Finding the pressure that gives LaCu2 (P6/mmm) a chosen c-axis Drude plasma energy

Target: a c-axis Drude plasma energy of 4.428 eV ± 0.010 eV for LaCu2 (P6/mmm). Setting varied: pressure. Method: PBEsol, run in VASP. The accessible settings are limited to 0, 1.5, 3, 4.5 and 6 GPa.

At 0 GPa the first run gives 4.303 eV.

The value from the first run, taken at an end of the range, is too low. This leaves the settings on one side only, and 3 GPa comes next, giving 4.423 eV. This lies within the tolerance of the target, so no further run is needed. Total: two runs.